### Finding the pressure that gives La2AlFeO6 (P4/mmm) a chosen lattice parameter a

Calculations with MACE-MPA-0 in MACE 0.3.16 are used to find the pressure at which the lattice parameter a of La2AlFeO6 (P4/mmm) comes to 3.868 Å, within 0.002 Å. For this question the available settings are 0, 1.5, 3, 4.5 and 6 GPa. No other values can be computed.

A first run is made at 0 GPa. It gives 3.879 Å.

Here the value is too high, and pressure usually shortens the lattice parameters. This points to 3 GPa as the next setting, which yields 3.858 Å.

Drawing a straight line through the two latest points puts the target at roughly 1.6 GPa. At 1.5 GPa, the nearest available setting, the result is 3.869 Å.

Since this falls within the tolerance, the search is complete after three runs.